We want to find the share of Al replaced by Ga at which AlN (wurtzite) has a heat capacity at 300 K of 16.5 J/(K·mol of atoms), within 0.1 J/(K·mol of atoms). The runs are done with PBEsol, using VASP 6.6.1. It is worth stating the constraint explicitly: the only settings available for runs are 0, 25, 50, 75 and 100 %.

Starting at 25 %, we find 16.0 J/(K·mol of atoms). The value is below the target. With a single point the direction is not yet known, so a second run follows at 0 %. It gives 15.3 J/(K·mol of atoms). A straight line through the last two runs reaches the target at about 43 %. The nearest available setting is 50 %, and it gives 16.6 J/(K·mol of atoms). This result is within the tolerance, so the search is finished.